Among 9 crystals of space group Pmm2, we look for a minimum optical phonon frequency of 57 cm⁻¹, within 4 cm⁻¹. One candidate at a time, r2SCAN calculations in the unnamed code give the minimum optical phonon frequency. Earlier calculations give the bulk modulus for every candidate, as the following table shows.

\begin{tabular}{lr}
\hline
candidate & bulk modulus (GPa) \\
\hline
AgIrW2 & 285 \\
In6Sb3AsP2 & 52 \\
KLaSn2O6 & 168 \\
AlCuRu2 & 225 \\
CuIrWMo & 290 \\
Al5InAs6 & 73 \\
TaNbCN & 313 \\
Al5InP6 & 87 \\
NbVN2 & 332 \\
\hline
\end{tabular}

For crystals of space group Pmm2, earlier results link a higher bulk modulus to a higher minimum optical phonon frequency in most cases, and we pick candidates accordingly. We begin with AgIrW2 and obtain a minimum optical phonon frequency of 82 cm⁻¹. The result is too high. Next comes AlCuRu2, whose bulk modulus is lower at 225 GPa, and it yields 93 cm⁻¹. AlCuRu2 moves the result away from the target, which shows the limits of the bulk modulus as a guide. We need a lower result, so we take KLaSn2O6, with a lower bulk modulus of 168 GPa. The calculation gives 59 cm⁻¹. This is the crystal we look for, and no further candidates are needed.